# Selecting a candidate by band gap from crystals that contain selenium

Using GPAW with r2SCAN, 15 crystals that contain selenium are screened one at a time for a band gap of 0.460 eV, within 0.100 eV. The crystal structures had been relaxed with PBEsol before these calculations. Listed below is the mean atomic mass of each candidate, known in advance.

| candidate | structure | mean atomic mass (u) |
|---|---|---|
| Sn2SeS | P4/mmm | 87.1 |
| Cd3Se2S | P3m1 | 87.9 |
| Rb2GaInSe4 | I-42m | 83.9 |
| Mg3ZnSeS3 | Amm2 | 39.2 |
| Zn2TeSe | Pmc2_1 | 84.3 |
| Sn4Se3S | Pm-3m | 93.0 |
| PbSe | rock salt | 143.1 |
| SrLi4Se2Cl2 | P4/mmm | 38.2 |
| LaAlSe3 | I-4m2 | 80.6 |
| Al2Se3 | Cc | 58.2 |
| AlAgSe2 | I-42d | 73.2 |
| Mg2SeS | P4/mmm | 39.9 |
| CaY2Te2Se2 | P2/m | 90.1 |
| BeCd2Te2Se | P3m1 | 94.7 |
| Zn3TeSeS | P3m1 | 72.5 |

Within crystals that contain selenium, the mean atomic mass and the band gap have tended to move in opposite directions: those with a higher mean atomic mass mostly have a smaller band gap. This informs the choice.

Starting with SrLi4Se2Cl2 gives a band gap of 3.381 eV. Next, BeCd2Te2Se, picked for its higher mean atomic mass of 94.7 u because the last value was too high. It returns 1.026 eV. Too high. Moving to a higher mean atomic mass, the next candidate is PbSe (143.1 u), which gives 0.485 eV. That matches the target of 0.460 eV, and the search ends after three runs.